# Finding the strain along [0001] under uniaxial stress at which Cd4Hg2Se5S (P3m1) reaches a chosen uniaxial stress

For Cd4Hg2Se5S (P3m1), we look for the strain along [0001] under uniaxial stress at which the uniaxial stress comes to 0.29 GPa, allowing a deviation of 0.06 GPa. Each run uses r2SCAN in VASP. Calculations are available only at the following settings: -1, -0.5, +0.5 and +1 %.

Starting at +1 %, the calculation yields 0.60 GPa. Recall that more stretching needs more tensile stress. The value so far being too high, the next run takes −0.5 %, and the result is −0.30 GPa. A straight line through the last two runs reaches the target at about +0.48 %. The nearest available setting is +0.5 %, which gives 0.30 GPa. Since this result is within the tolerance of the target, no further run is needed.